GaN (zinc blende): the thickness of a film with (110) faces that gives an ionisation energy of 5.709 eV within 0.006 eV is sought. Each run uses WC in SIESTA. Before this step, each structure was relaxed with PBEsol. Only 4.9, 8.1, 11.3 and 14.6 Å are open for calculation.

At 4.9 Å the result is 5.534 eV. Starting at an end of the range gave a value that was too low. That leaves settings on one side only. The next run uses 11.3 Å and gives 5.728 eV. The target lies between the results at 4.9 Å and 11.3 Å. Next run at 8.1 Å: 5.712 eV. 5.712 eV at 8.1 Å is within tolerance. Search closed after three runs.

The table gives all runs described here, in chronological order.

| thickness (Å) | ionisation energy (eV) |
|---|---|
| 4.9 | 5.534 |
| 11.3 | 5.728 |
| 8.1 | 5.712 |